Here is the question. Which of these 13 point defects in crystals that contain selenium has a change in volume per atom of 2.08 %, within 0.20 %? We calculate the change in volume per atom one candidate at a time, with PBE+D3(BJ) in VASP.

The table below lists the distance to the site's neighbours for each candidate. These values come from earlier calculations.

| candidate | crystal structure | defect | mean distance to neighbours (Å) |
|---|---|---|---|
| WSeS | P-6m2 | Nb-doped, cell of 24 atoms | 2.4513 |
| NbWSeS3 | P3m1 | Bi-doped, cell of 24 atoms | 2.7247 |
| GaInSe2 | P3m1 | 25% P | 2.3364 |
| NbW2MoSe8 | Pmm2 | 12.5% Sb | 2.8850 |
| ZrSnSe2S2 | P2/m | 12.5% Cl, +3% biaxial strain in the (100) plane | 2.8190 |
| Sn2Te2SeS | P3m1 | I-doped, cell of 24 atoms | 3.1017 |
| HfSeS | P3m1 | Zr-doped, cell of 45 atoms | 2.6715 |
| WMoTeSe3 | P3m1 | S-doped, cell of 24 atoms | 2.4215 |
| ZrHf3Se8 | P-3m1 | I-doped, cell of 36 atoms | 2.9611 |
| W2SeS3 | Pmm2 | Bi-doped, cell of 24 atoms | 2.8741 |
| TaMoSe2S2 | R3m | Cl-doped, cell of 24 atoms | 2.4792 |
| ScSbTe2Se | Cm | Pb-doped, cell of 30 atoms | 3.3285 |
| WMoTe2Se2 | Pm | 25% Sb | 2.7754 |

Here is a rule of thumb for point defects in crystals that contain selenium. When the distance to the site's neighbours is larger, the change in volume per atom is mostly larger, too. Earlier results support this, and we use it to choose.

We calculate Zr-doped HfSeS first and get 0.05 %. We fell short. So we pick NbW2MoSe8 with 12.5% Sb, which has a larger distance to the site's neighbours of 2.8850 Å. The result is 2.41 %. The last two results define a straight line. That line reaches the target near a distance to the site's neighbours of 2.8551 Å. So we take Bi-doped W2SeS3, at 2.8741 Å, and get 2.73 %. With Bi-doped W2SeS3, we got further from the target. The rule of thumb did not hold here. The distance to the site's neighbours clearly is not the whole story. Since the result was too high, we chose WMoTe2Se2 with 25% Sb, with a smaller distance to the site's neighbours (2.7754 Å). Its result was -1.12 %. Use the last two results for a linear estimate. It gives a distance to the site's neighbours near 2.8574 Å. The best match left is ZrSnSe2S2 with 12.5% Cl, at 2.8190 Å, which gives 2.00 %. That is close enough to the target. This crystal is the one, and it took five runs to find.